The task was to set the share of Ti replaced by V so that TiS2 (rutile) had a density of states near the Fermi level of 0.656 states/eV per atom, within 0.020 states/eV per atom. Calculations with MS-PBEl in VASP answered it. Before these calculations, the structures were relaxed with r2SCAN. The answer had to come from runs at 0, 25, 50, 75 and 100 %. Those were the only settings allowed.

First we tried 0 %. That gave 0.142 states/eV per atom.

The first run sat at the edge of the available settings, and its value came out too low. That left one side to search. 25 % came next and gave 0.310 states/eV per atom.

The linear estimate from the last two runs was about 76 %. The nearest setting we could use was 75 %. There the value was 0.644 states/eV per atom.

This lay within the tolerance of the target, so we stopped.